This page records a search for the share of V replaced by Sn at which the mean nearest-neighbour distance of V3MoO8 (Immm) comes to 1.987 Å, with a tolerance of 0.005 Å. All runs use PBEsol in VASP. The set of possible runs is fixed: 0, 33.3, 66.7 and 100 %.

We start at 33.3 %, which gives 1.951 Å. That is too low, and a single run does not show which way to go, so a second run is made at 0 %. It gives 1.921 Å. On a straight line through the two most recent points, the target would be met at about 73 %. The closest available setting, 66.7 %, gives 1.988 Å. This meets the target of 1.987 Å within the tolerance, so no further runs are needed.